In this exercise we ask at which uniaxial strain along z the band gap of KF (rock salt) reaches 6.10 eV, within 0.01 eV. We answer the question with PBEsol calculations in the unnamed plane-wave code. For this task, the runs have been set up at -3, -2.5, -2, -1.5, -1, -0.5, 0, +0.5, +1, +1.5, +2, +2.5 and +3 % and at no other settings.

The first calculation, at 0 %, yields 6.15 eV.

Because the result is too high and a single run says nothing about the direction, we add a run at +0.5 %. The result is 6.12 eV.

Fitting a straight line through the last two runs, we expect the target at about +0.83 %, so the next run is at +1 %, the nearest possible setting. It gives 6.10 eV.

This is close enough to 6.10 eV, so the answer is +1 %, where we obtain 6.10 eV. The search took three runs.